# Effective electron mass across a set of crystals that contain oxygen

We search 10 crystals that contain oxygen for an effective electron mass of 0.340 mₑ, within 0.040 mₑ, calculating one candidate at a time with vdW-DF-C09 in SIESTA 5.4.2. The crystal structures were relaxed beforehand with r2SCAN.

The following table gives each candidate with its band gap, taken from earlier calculations.

```
candidate,structure,band gap (eV)
Ta2O5,Pmm2,1.85
HfSn3O8,Pmmm,1.41
Mg3Hf2O7,Cmc2_1,4.52
SrZrAl2O6,R32,3.45
CaSn2PbO6,P4/mmm,1.23
Ba2HfTiO6,P4/mmm,2.30
BaCaSn2O6,P4/mmm,0.92
ZrAl2PbO6,R32,2.08
Ba2SrTi3O9,P-3m1,1.77
LaLuO3,P3m1,3.97
```

Earlier results for crystals that contain oxygen show that those with a larger band gap mostly have a larger effective electron mass. This trend guides the choice of candidates. For the first candidate, BaCaSn2O6, the effective electron mass comes out as 0.169 mₑ. The value is too low, so we turn to HfSn3O8, whose band gap is larger at 1.41 eV. Its result is 0.241 mₑ. A straight line through the last two results puts the target at a band gap of about 2.08 eV. Of the remaining candidates, ZrAl2PbO6 comes nearest (2.08 eV) and gives 1.315 mₑ. This lies above the target. With its smaller band gap of 1.77 eV, Ba2SrTi3O9 is calculated next and gives 0.554 mₑ. After four runs, the search was closed without finding the sought crystal. The results indicate that a match requires band gap from 1.41 eV to 1.77 eV. None of the candidates not yet computed lies within these bounds. The best result was 0.241 mₑ, obtained for HfSn3O8.